We want the pressure at which Ba3WS6 (Fm-3m) has a lattice parameter a of 10.51 Å, to within 0.01 Å, and we find it with PBE calculations in CP2K. The possible settings are 0, 1.5, 3 and 4.5 GPa. Runs at other values are not an option.

The first run, at 0 GPa, gives 10.60 Å. Physics gives a clear hint here, since pressure usually shortens the lattice parameters. As the value so far is too high, the next step is 3 GPa, which yields 10.41 Å. A linear estimate from the last two runs points to about 1.4 GPa. The nearest setting we can use is 1.5 GPa, and it gives 10.50 Å. The run at 1.5 GPa, with 10.50 Å, meets the target, and the search ends after three runs.